Which biaxial strain in the (0001) plane brings the volume per atom of Bi3Te2Se (P3m1) to 31.4 Å³, give or take 0.1 Å³? The answer comes from PBE+D3(BJ) calculations in VASP. No values are stored for settings other than -2.4, -1.6, -0.8 and 0 %.

At 0 %, the starting run gives 32.0 Å³. So far the result is too high, and stretching a crystal usually gives it more volume. This points to -0.8 % as the next setting. It gives 31.8 Å³. A linear estimate from the previous two runs gives about -2.40 %. Next comes -2.4 %, the nearest available setting, with 31.4 Å³. Since this lies within the tolerance of the target, no further runs are needed.